This search looks for the pressure at which the volume per atom of AlB3PN3 (Imm2) comes to 10.70 Å³, within 0.06 Å³. Each run uses GFN1-xTB in tblite. Only the values 0, 1.5, 3, 4.5 and 6 GPa can be sampled in the calculations.

The search begins at 0 GPa, which gives 11.13 Å³.

The value is too high at this point. We moved to 1.5 GPa, since pressure lowers the volume per atom. The new value is 10.71 Å³. This meets the target of 10.70 Å³ within the tolerance. The search ends.